Which pressure gives Na2Li2TeSe3 (P3m1) a density of 3.73 g/cm³, within 0.01 g/cm³? This is found by calculation, with PBE in Quantum ESPRESSO 7.5. No setting other than 0, 0.5, 1 and 1.5 GPa can be run.

At 0 GPa, the first calculation gives 3.59 g/cm³.

The value so far is too low. Since pressure raises the density, the next setting is 1 GPa, on the side this points to. It gives 3.73 g/cm³.

This is close enough, and the search ends.